Finding the biaxial strain in the (0001) plane that gives Si5Ge3 (P3m1) the wanted volume per atom

This section looks for the biaxial strain in the (0001) plane that brings the volume per atom of Si5Ge3 (P3m1) to 20.642 Å³ within 0.020 Å³. Each run is a Tersoff calculation in LAMMPS 22 Jul 2025. The available settings are -1.5, -1, -0.5 and 0 %. Nothing in between can be computed.

Our starting point is 0 %, with a result of 20.957 Å³. A value that is too high has to be corrected, and because stretching a crystal usually gives it more volume, the correction means going to -0.5 %. That run gives 20.802 Å³.

The linear estimate from the last two runs is about -1.02 %. At -1 %, the nearest available setting, we get 20.644 Å³. We stop at -1 %, where the value of 20.644 Å³ meets the target. In total we made three runs.

The following table gives each run mentioned so far, in the order in which it was made.

| strain (%) | volume per atom (Å³) |
|---|---|
| 0 | 20.957 |
| -0.5 | 20.802 |
| -1 | 20.644 |